To identify a crystal with an elastic constant C12 of 91 GPa (tolerance 2 GPa) among 10 crystals of space group P4/mmm that contain tin, candidates were calculated sequentially with PET-OMat-S in UPET.

Values of formation energy for each candidate, from earlier calculations, are listed below.

```
candidate  formation energy (eV/atom)
Ti2Fe4SnC                       0.211
CoNiSn2                         0.081
In2NiSn                         0.026
CaHgSn2                        -0.388
CaZnSn2                        -0.329
GeSnTeS                        -0.104
Sn2TeS                         -0.276
GeSnTeSe                       -0.179
InPd2Sn                        -0.439
YSn2Pb                         -0.389
```

Earlier results show that elastic constants C12 of crystals of space group P4/mmm that contain tin mostly rise with their formation energies. The choice of candidates follows this.

YSn2Pb is calculated first and gives 46 GPa. The result falls short of the target. The next candidate has a higher formation energy: GeSnTeSe (-0.179 eV/atom), which gives 51 GPa. Too low. Moving to a higher formation energy, the next run is In2NiSn (formation energy 0.026 eV/atom), with a result of 48 GPa. In2NiSn moved the result away from the target. The formation energy is evidently an incomplete guide, and the search continues. Since the value is below the target, Ti2Fe4SnC is chosen next for its higher formation energy of 0.211 eV/atom. It yields 146 GPa. The linear estimate is a formation energy of about 0.107 eV/atom. Among the candidates not yet calculated, CoNiSn2 is closest with 0.081 eV/atom. It gives 91 GPa. With this result the target of 91 GPa is met. This is the crystal sought.